Search for the biaxial strain in the (010) plane that yields a target Fermi velocity in TiTaWMo (Cmm2)

The biaxial strain in the (010) plane required for the Fermi velocity of TiTaWMo (Cmm2) to reach 4.202 ×10⁵ m/s, within a tolerance of 0.010 ×10⁵ m/s, is located by a series of PW91 runs in FLEUR. The crystal structures were not relaxed in these calculations but taken from a prior relaxation with LDA. Runs could be performed at -1.6, -0.8, 0, +0.8 and +1.6 % only.

The search is started at 0 %, where 4.099 ×10⁵ m/s is obtained. As this value lies below the target and the direction of change is not yet known, a second run is performed at -1.6 %, giving 4.203 ×10⁵ m/s. With this value, the target of 4.202 ×10⁵ m/s is reached within the tolerance after two runs, and the search was stopped. An interpolated setting of about -1.585 % is obtained for a value of exactly 4.202 ×10⁵ m/s.